Which pressure gives PbZrO3 (Amm2) the wanted lattice parameter b

Here is how I found the pressure at which PbZrO3 (Amm2) has a lattice parameter b of 5.913 Å, to within 0.003 Å. All runs were done with PET-OMat-S in UPET 0.3.1. Bear in mind that the calculations can be set up at 0, 1.5, 3 and 6 GPa and at no other settings.

At 0 GPa, the first calculation came out at 5.930 Å. The value so far was too high, and since pressure usually shortens the lattice parameters, the next setting had to lie on the side that corrects this. I chose 3 GPa, which gave 5.895 Å. On a straight line through the previous two points the target falls at about 1.5 GPa. Taking the nearest setting, 1.5 GPa, gave 5.912 Å. Since this lies within the tolerance, the search was complete after three runs.

Here are all the runs I just described, in the order I made them:

| pressure (GPa) | b (Å) |
|---|---|
| 0 | 5.930 |
| 3 | 5.895 |
| 1.5 | 5.912 |